# Screening films that contain antimony by ionisation energy

Among 8 films that contain antimony, which one has an ionisation energy of 6.01 eV, to within 0.03 eV? Each candidate is calculated in turn with PBE, using GPAW 26.7.0.

Earlier calculations give the band gap of each candidate, as listed in the table below.

```
candidate        crystal structure    film  band gap (eV)
Al2SbP(010)                     Cm  10.4 Å          0.759
InSb(10-10)               wurtzite  12.1 Å          0.484
BiSbO4(010)                   Cmmm  14.9 Å          1.264
Ga3Sb2As(010)                 Imm2  12.9 Å          0.345
GeSnSb2Te5(010)                 Cm  12.4 Å          0.579
In3Sb2P(100)                 I-4m2   4.5 Å          0.725
AlInSbP(11-20)                P3m1   6.5 Å          0.814
Sn2Sb2Se5(010)                  Cm   5.9 Å          1.154
```

For films that contain antimony, previous calculations suggest that the band gap and the ionisation energy tend to rise together. We choose the next candidate on that basis.

First, InSb(10-10) is calculated, giving an ionisation energy of 4.56 eV. Too low. A larger band gap should help, so BiSbO4(010) is next, with a band gap of 1.264 eV. It gives 6.02 eV. That matches the target of 6.01 eV within the tolerance, and the search is complete after two runs.